Using PBEsol in VASP, I looked for the share of C replaced by Si that brings the Young's modulus of C (diamond) to 764 GPa, to within 50 GPa. Keep in mind that we can run it at 0, 12.5, 50, 87.5 and 100 %, and at no other setting.

I started at 50 %, which gave 438 GPa. That is too low, and from one run alone it isn't clear which way to go, so the second run was at 100 %. It gave 152 GPa. This was the wrong direction. Trying 12.5 % on the other side instead gave 774 GPa. That meets the target within the tolerance, so there was no need to go further. In all, the search used three runs. Interpolating between the runs, exactly 764 GPa would be reached at about 13.6 %.